Finding the pressure at which AlInCu2O4 (P-6m2) has the desired mean nearest-neighbour distance

At what pressure does the mean nearest-neighbour distance of AlInCu2O4 (P-6m2) reach 1.882 Å, within 0.001 Å? This is determined by calculations with PBEsol in VASP. Runs can be carried out at the following settings only: 0, 2, 4 and 6 GPa.

Starting at 0 GPa, the result is 1.894 Å. The value obtained is too high. Physically, pressure usually brings the atoms closer together. The search accordingly proceeds to 2 GPa, with a result of 1.888 Å.

From a straight line through the last two points, about 4.0 GPa is expected to meet the target. The nearest setting is 4 GPa, and it gives 1.882 Å. Since this is within the tolerance, the search is closed, having taken three runs in total.

The following table gives every run described so far, in order of execution.

```
pressure (GPa),mean nearest-neighbour distance (Å)
0,1.894
2,1.888
4,1.882
```